The question in this part is which of 12 crystals that contain zinc has an effective hole mass of 0.889 mₑ, within 0.090 mₑ, where the effective hole mass is calculated for one candidate at a time with PBEsol in CP2K. The geometries were not relaxed as part of these calculations, but had been relaxed beforehand with PBE. Earlier calculations provide the minimum direct gap of all the candidates, and these values are collected in the following table.

| candidate | structure | minimum direct gap (eV) |
|---|---|---|
| ZnCd3Te2Se2 | Cmm2 | 0.325 |
| ZnSn2PbO4 | I4mm | 1.587 |
| ZnTeO4 | P2/c | 0.701 |
| MgZnSn2O6 | R3 | 1.800 |
| Zn4HgS5 | I-4m2 | 1.006 |
| MgZnSi2O6 | R3 | 4.264 |
| Zn2HgPbTe4 | Cm | 1.116 |
| ZnCdSn2O4 | P4mm | 0.961 |
| MgZn2HgTe4 | Cm | 0.373 |
| ZnCdCo4O8 | F-43m | 0.538 |
| Zn4CdS5 | I-4m2 | 1.482 |
| Zn8Te3Se3S2 | Pm | 0.299 |

The choice of candidates was guided by earlier results for crystals that contain zinc, which show that those with a larger minimum direct gap mostly have a larger effective hole mass as well. The first calculation was done for Zn2HgPbTe4, and the result is 0.246 mₑ. This is too low, so the next candidate should have a larger minimum direct gap: MgZnSn2O6, with a minimum direct gap of 1.800 eV, which gives 2.109 mₑ. The last two results give a straight line that reaches the target at a minimum direct gap of roughly 1.352 eV, and Zn4CdS5, whose minimum direct gap of 1.482 eV is nearest among those left, gives 0.326 mₑ. A linear estimate from the last two results places the target near a minimum direct gap of 1.582 eV. Among the candidates left, ZnSn2PbO4 is closest at 1.587 eV, and its result is 0.909 mₑ. Since this result lies within the tolerance, this crystal is the one being looked for, and the search was complete after four runs.